The task is to find the biaxial strain in the (110) plane at which the electronic permittivity of Mg3CdO4 (Pm-3m) reaches 4.022, within 0.005. PBEsol calculations in VASP provide the answer. The available runs cover -1, 0, +1 and +2 % and no settings in between.

The search begins at 0 %, which gives 3.954. Too low. Since one point does not fix the direction, a second run at −1 % follows and yields 3.925. From the last two runs, a linear estimate gives about +2.3 %. The closest setting is +2 %, and it gives 4.025. The result lies within the tolerance, which ends the search after three runs.

The runs described above appear below in chronological order.

```
strain (%)  electronic relative permittivity
0                                      3.954
−1                                     3.925
2                                      4.025
```